## Strain along [001] under uniaxial stress and the volume per atom of Zr2HfTiO8 (I-42m)

At which strain along [001] under uniaxial stress does the volume per atom of Zr2HfTiO8 (I-42m) come to 11.194 Å³, within a tolerance of 0.010 Å³? This is established through calculations with PBE using VASP. The set of permitted settings comprises -1.5, -0.75, 0, +0.75 and +1.5 % and nothing beyond these.

The search begins at −1.5 %, where the result is 11.113 Å³.

The result so far is too low. The relation that stretching a crystal usually gives it more volume determines the side on which the search continues, and the calculation at 0 % yields 11.223 Å³.

As the target falls between the results for −1.5 % and 0 %, the next calculation is performed at −0.75 %, an intermediate setting. It returns 11.169 Å³.

Between the neighbouring settings −0.75 % and 0 % the computed value passes through the target of 11.194 Å³, but neither calculation comes within the tolerance. The best available result is that of −0.75 %, at 11.169 Å³, while a linear estimate between the two places the target near −0.40 %.